Using PBEsol in GPAW, I compute the Young's modulus of one candidate after another among 11 crystals that contain aluminium until one is at 97.11 GPa to within 6.00 GPa.

Earlier calculations give the following formation energies for the candidates:

```
candidate    structure  formation energy (eV/atom)
LaYAl2O6        P4/mmm                     -3.3238
NbAlCoRu          P4mm                     -0.4231
Al3As2N          I-4m2                     -0.4779
TiAlCuIr         F-43m                     -0.6416
CaAlAsO         P6_3mc                     -1.8568
AlGa2SbAs2        Imm2                     -0.2406
Al2SbAs          P-4m2                     -0.2458
Al2GaIn3Sb6      P-4m2                     -0.0893
Ti4AlCdC2        P-6m2                     -0.6761
Al2CuAgTe4         I-4                     -0.2919
GaAlAs2         Pmc2_1                     -0.3587
```

From what I have seen before for crystals that contain aluminium, the Young's modulus tends to fall as the formation energy rises. I pick candidates on that basis. For Al2GaIn3Sb6, the first candidate, the result is 64.05 GPa. Too low. I moved to Al3As2N, whose formation energy is lower (-0.4779 eV/atom), and got 119.47 GPa. A straight line through the last two results puts the target at a formation energy of about -0.3211 eV/atom. Among those left, Al2CuAgTe4 comes nearest (-0.2919 eV/atom), and it gives 56.45 GPa. Below target. Next candidate: NbAlCoRu, formation energy -0.4231 eV/atom, which is lower. It gives 212.91 GPa. Too high. I moved to GaAlAs2, whose formation energy is higher (-0.3587 eV/atom), and got 100.55 GPa. This is within tolerance, so the search ends here after five runs.